For HfTi2NbO8 (Cmm2), the pressure required to bring the maximum atomic spin moment to 0.268 μB, within 0.004 μB, was established by a series of optB88-vdW calculations with SIESTA. All calculations were performed on geometries previously relaxed with PBEsol. Only the settings 0, 2.5, 5 and 10 GPa could be sampled in the calculations.

A value of 0.255 μB resulted from the initial run at 5 GPa. A second run at 2.5 GPa was made to determine the direction, since the first value was too low. It yielded 0.277 μB. Although the target of 0.268 μB is bracketed by the results for the neighbouring settings 2.5 GPa and 5 GPa, both deviate from it by more than the tolerance. The best agreement is found for 2.5 GPa, with 0.277 μB. By linear interpolation, the target would be reached at roughly 3.5 GPa.